# Searching among crystals that contain silicon for a given band gap

Which of 10 crystals that contain silicon has a band gap of 2.8 eV, give or take 0.1 eV? To answer this, we calculate the band gap of one candidate after another, using PBE in CP2K 2026.2. The crystal structures used here had been relaxed beforehand with PBEsol. To guide the choice, the table below lists the mean atomic mass of each candidate, which is already known.

\begin{tabular}{lrr}
\hline
candidate & structure & mean atomic mass (u) \\
\hline
CoNiIrRuSi8 & Pmm2 & 53 \\
ZrHfCo4Si4 & C2/m & 62 \\
Nb8GaNi2Si & P422 & 80 \\
ZrTiSi2O8 & Pmm2 & 27 \\
ZrCuSiAs & P4/nmm & 64 \\
Si3GeO8 & Fmm2 & 24 \\
HfSi4GeN8 & I-4 & 34 \\
Zn4SiGeO8 & I-4 & 35 \\
Mg2SiGeN4 & Pc & 26 \\
Hf4Ta5VSi6 & P3 & 115 \\
\hline
\end{tabular}

The choice of candidates is guided by earlier results for crystals that contain silicon, in which a higher mean atomic mass mostly comes with a smaller band gap. We begin the search with Si3GeO8, obtaining a band gap of 4.7 eV. The result lies above the target. Following the rule of thumb, we pick a crystal whose mean atomic mass is higher, namely CoNiIrRuSi8 (53 u), and obtain 0.0 eV. From the last two results, a linear estimate gives a mean atomic mass of roughly 36 u. Among the candidates left, Zn4SiGeO8 is nearest with 35 u. The result is 2.4 eV. A straight line through the last two results puts the target at a mean atomic mass of about 32 u. Of the candidates left, HfSi4GeN8 is closest, at 34 u. It gives 2.5 eV. The result lies below the target. Following the rule of thumb, we pick a crystal whose mean atomic mass is lower, namely ZrTiSi2O8 (27 u), and obtain 2.8 eV. This crystal is therefore the one we were looking for, and the search ends here.